### Selection of crystals that contain fluorine by minimum direct gap

The task is to identify which of 9 crystals that contain fluorine has a minimum direct gap of 6.763 eV, within 0.200 eV. The minimum direct gap is calculated for one candidate at a time with AM05 in ABINIT. The table below lists the volume per atom of each candidate, as known from earlier calculations.

```
candidate         structure  volume per atom (Å³)
BaAgF3     cubic perovskite                18.455
CdF2               fluorite                13.167
BaNaF3     cubic perovskite                15.136
PbF2               fluorite                17.379
ScF3              ReO3 type                16.456
SnF2               fluorite                16.512
KBaF3      cubic perovskite                20.368
RbHgF3     cubic perovskite                19.109
BaLiF3     cubic perovskite                12.722
```

Among crystals that contain fluorine, a larger volume per atom has in earlier results mostly gone with a smaller minimum direct gap. The choice of candidates is guided accordingly.

The initial candidate is BaAgF3, which gives 2.070 eV. The result lies below the target, so BaLiF3 is taken next because of its smaller volume per atom of 12.722 Å³. It gives 6.642 eV. This is the crystal that was sought, and the search ends.